## Which share of K replaced by Rb puts the band gap of K2SnI6 (P2_1/c) where I want it

Goal: a band gap of 1.365 eV for K2SnI6 (P2_1/c), within 0.010 eV, by tuning the share of K replaced by Rb. Calculations: HSE06@PBE in GPAW 26.7.0. The crystal structures had been relaxed with r2SCAN before these calculations. For this, I am restricted to runs at 0, 25, 50, 75 and 100 %.

The first run, at 75 %, gives 1.430 eV. Too high. With a single point I cannot tell the direction, so I tried 50 % as well and got 1.506 eV. The linear estimate from the last two runs is about 96 %. I used 100 %, the closest setting, and got 1.370 eV. Close enough to 1.365 eV. Search done.